### Searching crystals of space group P4/nmm for a chosen volume per atom

Which of 9 crystals of space group P4/nmm has a volume per atom of 39.31 Å³, within 0.50 Å³? To answer this, we calculate the volume per atom with PBE in VASP, one candidate at a time. For each candidate we already know the mean atomic mass, as the following table shows.

```
candidate,mean atomic mass (u)
HgTe2,151.93
Si2P,29.05
CaGaF3,33.36
NaScSe2,56.47
TiClF,34.10
Sn,118.71
Zn,65.38
Ga2As,71.46
Nb2SnSe,95.87
```

The choice is guided by earlier results for crystals of space group P4/nmm. In these, a higher mean atomic mass mostly comes with a larger volume per atom.

1. We begin with Si2P. Its volume per atom comes out as 16.46 Å³.
2. Below the target: a higher mean atomic mass is needed, and HgTe2, at 151.93 u, gives 39.25 Å³.

This crystal therefore meets the target, and the search stops after two runs.